# Selecting among crystals that contain gallium by Debye temperature

Among 12 crystals that contain gallium, one with a Debye temperature of 342 K, within 8 K, is sought. Calculations use r2SCAN in GPAW, one candidate per run.

The candidates and their volumes per atom, from earlier calculations:

| candidate | structure | volume per atom (Å³) |
|---|---|---|
| GaCuS2 | I-42d | 18.80 |
| GaCo | CsCl type | 11.60 |
| Ga2In2AsP3 | Amm2 | 23.61 |
| GaIr | CsCl type | 13.90 |
| Ga3SbP2 | I-4m2 | 23.05 |
| Ga3InSb3As | P3m1 | 28.74 |
| Al2Ga2AsP3 | Amm2 | 21.14 |
| LiGaSi | half-Heusler | 17.01 |
| Ga2InSb2As | I-4m2 | 28.61 |
| GaSb | zinc blende | 28.69 |
| TiGa | P4/mmm | 15.49 |
| Al3GaSb4 | Pm | 29.20 |

The choice is guided by earlier results for crystals that contain gallium: where the volume per atom is larger, the Debye temperature is mostly lower. Candidate one, Ga3SbP2, yields 365 K. Ga2In2AsP3 follows, chosen for its larger volume per atom of 23.61 Å³. Result: 342 K. The result lies within the tolerance, so the search stops at this crystal.